# A screen of films with (11-20) faces for a chosen surface energy

Among 9 films with (11-20) faces, we look for a surface energy of 2.7 J/m², give or take 0.1 J/m². The candidates are calculated one after another using PBEsol in VASP.

The table below lists the mean nearest-neighbour distance for every candidate, taken from earlier calculations.

```
candidate,crystal structure,film,mean nearest-neighbour distance (Å)
Sb(11-20),R-3m,19.5 Å,2.866
Ga4CdAs4S(11-20),R3m,6.0 Å,2.413
TaNbC2(11-20),P-6m2,7.6 Å,2.131
GaIn4Sb3As2(11-20),R3m,4.4 Å,2.640
LuYPCl(11-20),R3m,5.9 Å,2.658
ZnHgSe2(11-20),R3m,10.4 Å,2.469
TaAlSiC(11-20),R3m,7.6 Å,2.134
AlGa2SbP2(11-20),P3m1,8.0 Å,2.388
Cd2AsCl(11-20),P3m1,8.9 Å,2.554
```

In earlier results for films with (11-20) faces, mean nearest-neighbour distance and surface energy mostly move in opposite directions: a larger mean nearest-neighbour distance tends to mean a lower surface energy.

The search begins with LuYPCl(11-20), which gives 1.1 J/m². We need to go up, so we try a smaller mean nearest-neighbour distance: TaAlSiC(11-20) at 2.134 Å, which gives 2.1 J/m². Too low. We move to TaNbC2(11-20), whose mean nearest-neighbour distance is smaller at 2.131 Å, and get 2.7 J/m². That lies close enough to 2.7 J/m², so this is the crystal the search was meant to find.